## Finding the strain along [111] under uniaxial stress that gives Ba2YNbO6 (Fm-3m) a target density

The task is to find the strain along [111] under uniaxial stress that gives Ba2YNbO6 (Fm-3m) a density of 5.961 g/cm³, to within 0.005 g/cm³. The runs use MACE-MPA-0 in MACE. Calculations are available only at the following settings: -4.5, -3, -1.5 and 0 %.

At -1.5 %, the result is 5.888 g/cm³. The value so far is too low. Since stretching a crystal usually lowers its density, the next run moves to -3 %, which gives 5.923 g/cm³. The linear estimate from the last two runs is about -4.6 %. We take -4.5 %, the nearest setting available, and obtain 5.960 g/cm³. This lies within the tolerance of the target, so the search ends after three runs.